A crystal with a chosen formation energy among crystals that contain nitrogen

Target: a formation energy of −0.495 eV/atom, within 0.040 eV/atom. The candidates are 12 crystals that contain nitrogen. Their formation energy is calculated one by one with PBE+D3(BJ) in SIESTA.

Earlier calculations give the volume per atom of each candidate. The table lists them.

```
candidate     structure  volume per atom (Å³)
Si3N4            P6_3/m                 10.53
AlAgSi2N4           I-4                 10.61
CaGeN2            I-42d                 13.24
In2NCl              R3m                 22.48
InAlN2               Cm                 13.01
GaBAsN            P-6m2                 17.09
ZnSnN2             R-3m                 11.45
MgSnN2             P3m1                 14.46
AlIn7N8           P-42m                 15.25
AlGa2In3N6           Cm                 13.50
MgGeN2             R-3m                  9.69
In4AgAu3I4N4         C2                 24.54
```

Among crystals that contain nitrogen, a larger volume per atom mostly goes with a higher formation energy. Earlier results show this. The choice of candidate follows from it. A first calculation for AlAgSi2N4 gives −0.963 eV/atom. Too low. The next pick is AlIn7N8, whose volume per atom is larger, at 15.25 Å³. The result is −0.262 eV/atom. The last two results define a straight line. It reaches the target at a volume per atom of roughly 13.71 Å³. AlGa2In3N6, at 13.50 Å³, is the nearest remaining crystal. It yields −0.484 eV/atom. The match is found. The search ends here, after three runs.